Target band gap of BN (wurtzite) and the corresponding biaxial strain in the plane normal to [001]

At what biaxial strain in the plane normal to [001] does BN (wurtzite) have a band gap of 5.19 eV, within 0.01 eV? This is determined by calculation, using PBEsol in the unnamed plane-wave code. Only the settings 0, +0.6, +1.2, +1.8, +2.4 and +3 % are available for calculation.

Starting at 0 %, the value obtained is 4.96 eV. Because the first setting was at the edge of the range and its value was too low, the remaining settings all lie in one direction. +1.2 % follows and returns 5.07 eV.

Drawing a straight line through the two most recent results puts the target near +2.51 %. At +2.4 %, the closest available setting, the result is 5.15 eV. The last two runs, joined by a straight line, point to about +3.00 %. The run at +3 %, the nearest available, gives 5.18 eV. The result is within tolerance of the target of 5.19 eV, and the search closes here.